Target: a lattice parameter a of 4.155 Å for CsO (Immm), within 0.005 Å. The setting varied is share of Cs replaced by Rb, and each run uses PBEsol in Quantum ESPRESSO. The choice of setting is confined to 0, 25, 50, 75 and 100 %.

A first run at 75 % yields 4.177 Å. Too high, but a single run cannot show which way to go. A second run at 100 % gives 4.155 Å. That meets the target of 4.155 Å within the tolerance, and the search stops after two runs.